**Search among crystals of space group R3c for a specified elastic constant C44**

Among 17 crystals of space group R3c, the one with an elastic constant C44 of 81.1 GPa, within 3.0 GPa, was sought. The elastic constant C44 was calculated for one candidate at a time with PET-MAD-S 1.6 in UPET.

The mean nearest-neighbour distance of each candidate, as known from earlier calculations, is listed in the following table.

| candidate | mean nearest-neighbour distance (Å) |
|---|---|
| CaHgI3 | 3.1455 |
| SrHgCl3 | 2.9037 |
| LiTaO3 | 1.9332 |
| AlInS3 | 2.4267 |
| SrHgBr3 | 3.0263 |
| ZnSiO3 | 1.8157 |
| CaHgF3 | 2.3033 |
| LiAgH3 | 1.9011 |
| CaHgBr3 | 2.9346 |
| GaInS3 | 2.4036 |
| Cu3AsS3 | 2.2513 |
| HgPbF3 | 2.4214 |
| Na3AsS3 | 2.5059 |
| LiSbS3 | 2.4787 |
| HfZnO3 | 1.9867 |
| LiNbO3 | 1.9106 |
| SrHgF3 | 2.4308 |

In the search, use was made of the tendency, seen in earlier results for crystals of space group R3c, of a larger mean nearest-neighbour distance to go mostly with a lower elastic constant C44. A value of 6.7 GPa was obtained for the first candidate, CaHgI3. Too low a result led to the choice of a crystal with a smaller mean nearest-neighbour distance, namely Cu3AsS3 (2.2513 Å), which yielded 18.9 GPa. A crystal with a smaller mean nearest-neighbour distance was needed after this low value, and ZnSiO3, at 1.8157 Å, was calculated, giving 127.8 GPa. According to a linear estimate, a mean nearest-neighbour distance of about 2.0025 Å is required. The nearest candidate left is HfZnO3, at 1.9867 Å, which gave 81.6 GPa. This crystal is thus the one that was looked for, and no further candidates were calculated.